### Finding the number of layers that gives InS (R-3m) a chosen electron affinity

Using rVV10 in the unnamed code, we look for the number of layers at which InS (R-3m) has an electron affinity of 5.35 eV, give or take 0.02 eV. The available settings are 1, 2, 3 and 4 layers. Calculations at any other setting cannot be requested.

The search begins with a run at 2 layers, which gives 5.20 eV. Since the result is too low and a single point says nothing about the direction, we add a run at 1 layer, which gives 5.00 eV. Moving that way made things worse, so the next run is at 3 layers, on the opposite side. It yields 5.29 eV. That step helped but did not reach the target. A run further on, at 4 layers, gives 5.35 eV. This meets the target within the tolerance, and the search is complete after four runs.

The table below lists every run described above, in the order in which it was made.

| layers | electron affinity (eV) |
|---|---|
| 2 | 5.20 |
| 1 | 5.00 |
| 3 | 5.29 |
| 4 | 5.35 |